**Strain along [001] under uniaxial stress needed for a chosen maximum zone-centre phonon frequency without LO shift in AlRu (CsCl type)**

At which strain along [001] under uniaxial stress does the maximum zone-centre phonon frequency without LO shift of AlRu (CsCl type) reach 331 cm⁻¹, within 1 cm⁻¹? Calculations with PBEsol in VASP 6.6.1 are used to find out. Runs can be done only at -4.5, -3, -1.5 and 0 %, and at no other settings.

We start at -1.5 %, which gives 327 cm⁻¹.

That is below the target, and a single run does not show which way to move, so a second run is made at 0 %. It gives 323 cm⁻¹.

The last two runs, joined by a straight line, suggest about -3.0 %. At -3 %, the nearest setting on offer, the result is 332 cm⁻¹.

That falls within tolerance, which finishes the search in three runs.